Which of the crystals with the spinel structure has the wanted maximum zone-centre phonon frequency without LO shift

A maximum zone-centre phonon frequency without LO shift of 616.0 cm⁻¹, within 20.0 cm⁻¹, is wanted from one of 15 crystals with the spinel structure. Calculations with MACE-MPA-0 in MACE 0.3.16 test the candidates one after another. We already know the bulk moduli from earlier calculations. They are:

```
candidate  bulk modulus (GPa)
PdRh2O4                   165
CaNi2Se4                   61
In2CuO4                   110
LiTi2Te4                   42
Sc2ZnO4                   158
SiSn2N4                   196
CaMn2Se4                   60
Mg2SiO4                   161
ZnCo2Se4                   87
Co2CuTe4                   71
ZnFe2Se4                   59
TiNi2O4                   169
FeCo2S4                   152
Lu2ZnS4                    69
La2CdS4                    52
```

Earlier results on crystals with the spinel structure show bulk modulus and maximum zone-centre phonon frequency without LO shift rising together in most cases. So a higher bulk modulus points to a higher maximum zone-centre phonon frequency without LO shift.

1. The first candidate is ZnFe2Se4. Its maximum zone-centre phonon frequency without LO shift comes out as 245.0 cm⁻¹.
2. The value is too low. Next comes Mg2SiO4, whose bulk modulus is higher, at 161 GPa. It gives 770.0 cm⁻¹.
3. That is too high. So we take a crystal with a lower bulk modulus: In2CuO4, at 110 GPa. It gives 476.4 cm⁻¹.
4. A linear estimate from the last two points gives a bulk modulus of about 134 GPa. Of those left, FeCo2S4 comes nearest, with 152 GPa. It gives 369.7 cm⁻¹.
5. With FeCo2S4, the value moved away from the target. So the bulk modulus does not settle the result by itself. We keep searching. Since the value is too low, the next candidate has a higher bulk modulus. That is Sc2ZnO4, with 158 GPa. Its result is 603.3 cm⁻¹.

The target was 616.0 cm⁻¹, and this crystal meets it. We stop after five runs.